### Locating a chosen substitution energy within tin-doped crystals

This section describes how I searched 12 tin-doped crystals for a substitution energy of 2.2 eV (within 0.1 eV), computing the substitution energy for each candidate in turn with PBE in CP2K. The change in volume per atom of each candidate is known from earlier calculations and is listed below.

| candidate | crystal structure | defect | change in volume (%) |
|---|---|---|---|
| Al5GaAs6 | Pmm2 | Sn-doped, cell of 24 atoms | 2.4 |
| LaPtSb | half-Heusler | Sn-doped, cell of 24 atoms | 0.4 |
| Al3SbAs2 | I-4m2 | Sn-doped, cell of 30 atoms | 0.2 |
| Al2Cu | P-3m1 | Sn-doped, cell of 27 atoms | 3.2 |
| Na3AsS4 | I-43m | Sn-doped, cell of 32 atoms | 1.1 |
| BaAlGe | P-6m2 | Sn-doped, +2.25% biaxial strain in the (0001) plane, cell of 24 atoms | 0.2 |
| Al2SbP | R3m | Sn-doped, cell of 28 atoms | -0.1 |
| RuAs2 | Pnnm | Sn-doped, cell of 24 atoms | 2.0 |
| Hf3Ge2 | P4/mbm | Sn-doped, cell of 30 atoms | 1.6 |
| SiO2 | P4_2/mnm | Sn-doped, cell of 48 atoms | 3.4 |
| NbZn2BiN4 | Pm | Sn-doped, −0.75% biaxial strain in the (010) plane, cell of 32 atoms | -0.8 |
| Al2GaP3 | Cm | Sn-doped, cell of 24 atoms | 2.5 |

I picked the next candidate using a trend seen in earlier results for tin-doped crystals, where those with a larger change in volume per atom mostly also have a higher substitution energy. For the first candidate, Sn-doped Al3SbAs2, the calculation gives 1.4 eV. Since the result falls short of the target, the next candidate has a larger change in volume per atom. I took Sn-doped Na3AsS4 (1.1 %) and obtained 0.5 eV. Against the rule of thumb, Sn-doped Na3AsS4 moved the result away from the target. The change in volume per atom evidently does not determine the outcome alone, and the search continued. To raise the result, I turned to Sn-doped Al2GaP3, which has a larger change in volume per atom of 2.5 %. Its result is 2.1 eV. That is within the tolerance of the target, and I stopped the search at this crystal.